The task is to find the strain along [1-100] under uniaxial stress at which YScAlN3 (P3m1) has a maximum zone-centre phonon frequency without LO shift of 674 cm⁻¹, within 1 cm⁻¹. Calculations with LDA, run in VASP 6.6.1, provide the answer. The available runs cover -2.4, -1.2, 0, +1.2 and +2.4 % and nothing in between.

We start at 0 % and obtain 672 cm⁻¹. That is too low, and a single run does not show which way to go, so a second run follows at +1.2 %. It gives 668 cm⁻¹. That step went the wrong way, so the next run lies on the other side, at −1.2 %. It gives 677 cm⁻¹. The result for −1.2 % and the result for 0 % lie on either side of 674 cm⁻¹, and these two settings are neighbours, so nothing in between is available. Neither value is within the tolerance. The closest is 672 cm⁻¹, obtained with 0 %, and a straight line between the two results reaches the target at about −0.5 %.